This search fixes the share of As replaced by Sb for which Al3GaAs3P (Pm) reaches a lattice parameter b of 4.2533 Å, give or take 0.0100 Å. Calculations: PBEsol, CP2K 2026.2. We can run the calculations only at 0, 33.3, 66.7 and 100 %.

First run at 66.7 %: 4.1624 Å. That is too low, and one run does not show which way to go. A second run at 0 % gives 3.9943 Å. Wrong direction. The next run at 100 %, on the opposite side, gives 4.2477 Å. The value is close enough to 4.2533 Å, so the search closes after three runs.